Locating the thickness of a film with (100) faces at which Zn2CdSeS2 (I-4m2) attains a prescribed electron affinity

For Zn2CdSeS2 (I-4m2), the aim is to find the thickness of a film with (100) faces at which the electron affinity comes to 3.78 eV within 0.02 eV. Calculations with HSE06@PBE, carried out in GPAW 26.7.0, settle the matter. Before these calculations were made, the structures had been relaxed with a different method, r2SCAN. Only the settings 4, 5.9, 7.9 and 9.9 Å are open to calculation, which means that the value in question has to be located within this fixed set.

A first calculation at 4 Å yields 3.28 eV.

Since the first run used a boundary setting and fell short of the target, there was no choice about the direction in which to proceed. The following run, with 7.9 Å, gave 3.72 eV.

The last step went the right way but not far enough, so the next run goes further, to 9.9 Å. It gives 3.77 eV.

This lies within the tolerance, and the search ends here.